The target is a density of 4.473 g/cm³, within 0.200 g/cm³, among 16 crystals that contain selenium. We evaluate the candidates singly with PBEsol in VASP. Each candidate comes with a known mean atomic mass, listed below.

| candidate | structure | mean atomic mass (u) |
|---|---|---|
| Ge5Te2Se2S | Cm | 80.8 |
| CdPb3Se2S2 | R3m | 119.5 |
| Cd2Hg2TeSe3 | Pm | 123.8 |
| Y2Mn2Se7 | Fd-3m | 76.4 |
| ZnH4SeN2 | P2_1 | 22.0 |
| FeCu2SnSe4 | I-42m | 77.2 |
| Mg3HgTe2SeS | P3m1 | 80.0 |
| Ba2LaAg5Se6 | C2/m | 101.9 |
| GaPSe2S2 | C2 | 53.8 |
| SnSe | CsCl type | 98.8 |
| Hg5Te4Se | I-4 | 159.2 |
| AlIn3Hg2Se8 | C2 | 100.3 |
| Sn4PbTe4Se | I4/mmm | 127.1 |
| Cd3SeS2 | C2/m | 80.1 |
| Mg3HgSe4 | Pm | 73.7 |
| Pb2SeS | P-4m2 | 131.4 |

The search draws on earlier results for crystals that contain selenium, in which the density is mostly higher where the mean atomic mass is higher.

For ZnH4SeN2, the first candidate, we obtain a density of 3.349 g/cm³. The result falls short of the target. We therefore pick GaPSe2S2, whose mean atomic mass is higher at 53.8 u, and obtain 3.765 g/cm³. A linear estimate from the last two results suggests a mean atomic mass of about 107.9 u. Among those left, Ba2LaAg5Se6 is closest with 101.9 u. Its result is 6.691 g/cm³. A linear estimate from the last two results suggests a mean atomic mass of about 65.4 u. Among those left, Mg3HgSe4 is nearest, at 73.7 u. Its result is 4.559 g/cm³. That matches the target of 4.473 g/cm³, and the search stops after four runs.